The task is to find the biaxial strain in the (0001) plane that brings the volume per atom of TiPdGe (P-62m) to 15.744 Å³. A deviation of up to 0.009 Å³ is accepted. We use PBE in the unnamed code. We can compute results at -1.5, -1, -0.5 and 0 %, and at no other setting.

First, a run at 0 %. It gives 15.853 Å³. The value so far is too high. It is known that stretching a crystal usually gives it more volume. The next run therefore used -1 % and gave 15.740 Å³.

This meets the target of 15.744 Å³ within the tolerance. The search ends after two runs. Interpolation between the runs puts an exact value of 15.744 Å³ near -0.965 %.